We search for the pressure that brings the lattice thermal conductivity at 300 K of SiC (wurtzite) to 599.0 W/(m K) within 6.0 W/(m K), using PBEsol in VASP 6.6.1. The available runs cover 0, 1.5, 3 and 6 GPa and no settings in between.

A first calculation at 0 GPa returns 488.7 W/(m K). The search opens at the extreme end of the range, and the result there is too low. That leaves settings on one side only. We run 1.5 GPa next and obtain 516.4 W/(m K). The linear estimate from the last two runs puts the target near 6.0 GPa. We run the closest setting, 6 GPa, and get 601.6 W/(m K). That result meets the tolerance, and the search ends after three runs.